My question here is which of 10 films with (110) faces reaches a work function of 3.875 eV, with a tolerance of 0.040 eV. I answered it by calculating candidates one after another with PBEsol in GPAW.

I begin with the mean nearest-neighbour distance of the candidates, known from earlier calculations and given in the table below.

```
candidate,crystal structure,film,mean nearest-neighbour distance (Å)
AlCo(110),CsCl type,10.0 Å,2.42
Al4Co3Ru(110),P4/mmm,4.1 Å,2.45
Mn2AlW(110),Heusler,4.1 Å,2.44
LiCdAg2(110),Heusler,4.6 Å,2.80
MgScAg2(110),–,"10 Å, Mg at the surface",2.86
MnFe(110),CsCl type,5.9 Å,2.37
Li2GaPt(110),F-43m,8.5 Å,2.55
AuSn(110),P4/mmm,9.7 Å,2.95
Sc2ZnAl(110),Heusler,7.1 Å,2.84
TiAl2Cu(110),P4/mmm,4.0 Å,2.56
```

Earlier results for films with (110) faces show that those with a larger mean nearest-neighbour distance mostly have a smaller work function. I use this to guide the choice of the next candidate.

The first candidate is Mn2AlW(110), with a work function of 4.887 eV.

The result is above the target. Moving to a larger mean nearest-neighbour distance, I took MgScAg2(110), at 2.86 Å, which gives 3.875 eV.

The search is over: this is the crystal that meets the target of 3.875 eV.